Which of 10 crystals of space group Pm has a mean nearest-neighbour distance of 2.20 Å, within 0.03 Å? We calculate the mean nearest-neighbour distance one candidate at a time with PET-OMat-S in UPET. Known values of mean atomic mass for all candidates:

| candidate | mean atomic mass (u) |
|---|---|
| HfNiPt2Si4 | 92 |
| HfSiGeSn3N8 | 53 |
| Ni5Ir3Si6Ge2 | 74 |
| HfTa3Si4 | 104 |
| Cd5Te3SeS | 106 |
| Mg2BeCd2HgS6 | 56 |
| Ta2NbAsO10 | 49 |
| ZrHfTi2Si4 | 60 |
| Ni3RuSi2Ge2 | 60 |
| Ti4Pt3RuSi8 | 69 |

Among crystals of space group Pm, a higher mean atomic mass has mostly gone with a larger mean nearest-neighbour distance in earlier results, and the search uses this as a guide.

Starting from Mg2BeCd2HgS6, the calculated mean nearest-neighbour distance is 2.37 Å.

Above target, so we choose a lower mean atomic mass. Ta2NbAsO10 (49 u) gives 1.87 Å.

A straight line through the last two results puts the target at a mean atomic mass of about 54 u. Of the candidates left, HfSiGeSn3N8 comes nearest with 53 u, and it gives 1.91 Å.

The search ends without a match. Going by the results so far and the rule that guided the search, the wanted crystal should have a mean atomic mass between 53 u and 56 u, but none of the untried candidates falls in that range. The closest result came from Mg2BeCd2HgS6, at 2.37 Å.